### What pressure gives HfNb2N3 (P-3m1) the density we want?

The question here is which pressure brings the density of HfNb2N3 (P-3m1) to 10.688 g/cm³, within 0.010 g/cm³. We answer it with PET-OMAD-S calculations in UPET. Only 0, 2.5, 5 and 7.5 GPa are available as settings for the runs.

A first calculation at 0 GPa yields 10.456 g/cm³. With the current value too low, we can use a simple physical fact. Pressure raises the density. Following this, the search moves to 2.5 GPa and obtains 10.539 g/cm³. Drawing a straight line through the last two results puts the target near 7.0 GPa. We take 7.5 GPa, the closest setting on offer, and get 10.691 g/cm³. So 7.5 GPa is the answer, giving 10.691 g/cm³ against a target of 10.688 g/cm³. It took three runs in all.

Here is the full list of runs, set out in the order in which they were made.

| pressure (GPa) | density (g/cm³) |
|---|---|
| 0 | 10.456 |
| 2.5 | 10.539 |
| 7.5 | 10.691 |